I want to find the share of In replaced by Al at which the lattice parameter c of ScInN2 (C2/m) reaches 5.632 Å, within 0.020 Å, using r2SCAN calculations in VASP 6.6.1. The settings open to me are 0, 33.3, 66.7 and 100 %, and nothing else.

I started at 100 % and got 5.295 Å.

My starting point was already at the end of the range, and the result there was too low. That leaves only one direction to go, so the next run was 33.3 %, which gave 5.492 Å.

Still short of the target after a step the right way. I tried 0 %, further on: 5.619 Å.

Good enough: the result is within tolerance, and I made three runs in total.